The goal is a minimum direct gap of 6.56 eV, with a tolerance of 0.10 eV. We go through 9 crystals of space group R-3 that contain oxygen one at a time and calculate the minimum direct gap with GLLB-SC in GPAW. Before these calculations, we relax all crystal structures with PBEsol.

Below, each candidate appears with its known mean atomic mass.

```json
[
  {"candidate": "NaNbO3", "mean atomic mass (u)": 32.78},
  {"candidate": "MgTiBi2O6", "mean atomic mass (u)": 58.61},
  {"candidate": "KNbO3", "mean atomic mass (u)": 36.00},
  {"candidate": "Li8SnO6", "mean atomic mass (u)": 18.01},
  {"candidate": "Li8GeO6", "mean atomic mass (u)": 14.94},
  {"candidate": "Li8PbO6", "mean atomic mass (u)": 23.91},
  {"candidate": "Al3GaO6", "mean atomic mass (u)": 24.67},
  {"candidate": "TiZnO3", "mean atomic mass (u)": 32.25},
  {"candidate": "CdTiO3", "mean atomic mass (u)": 41.65}
]
```

The search draws on earlier results for crystals of space group R-3 that contain oxygen, which show that a higher mean atomic mass mostly comes with a smaller minimum direct gap.

A calculation on Al3GaO6 opens the search and returns 7.79 eV.

This is too high, so the next candidate has a higher mean atomic mass: KNbO3, at 36.00 u. It gives 6.55 eV.

That identifies the crystal in question, which ends the search after two runs.